Out of 13 crystals that contain oxygen, I wanted one whose volume per atom came to 14.3 Å³ within 0.6 Å³. I ran PBE calculations in VASP, one candidate after another. I already had the mean atomic mass for all candidates:

```
candidate          mean atomic mass (u)
Bi3O (P6/mmm)                     160.7
SiO2 (P4_32_12)                    20.0
Ge2Sb3O (I4/mmm)                   87.8
TaAlO4 (C2/m)                      45.3
AlO (Pm-3m)                        21.5
Be3PbO (Pm-3m)                     50.0
Zr2PdO6 (Fm-3m)                    42.8
GaBiO2 (R-3m)                      77.7
Cd3O2 (I4/mmm)                     73.8
CaO3 (Cu3Au type)                  22.0
LiTa2O5 (P-62m)                    56.1
Sn2Bi3O3 (I4/mmm)                 114.0
In2TeO2 (P-3m1)                    77.8
```

I relied on a trend seen in earlier results for crystals that contain oxygen: a higher mean atomic mass mostly came with a larger volume per atom.

First I calculated Be3PbO. Its volume per atom was 11.6 Å³.

The result fell short, so the next pick was Cd3O2, which has a higher mean atomic mass (73.8 u). That gave 16.7 Å³.

A linear estimate from the previous two results put the target at a mean atomic mass near 62.6 u. Next was LiTa2O5, whose mean atomic mass of 56.1 u was the closest left, and it came out at 14.1 Å³.

That matched the target of 14.3 Å³ within the tolerance, which made this crystal the answer.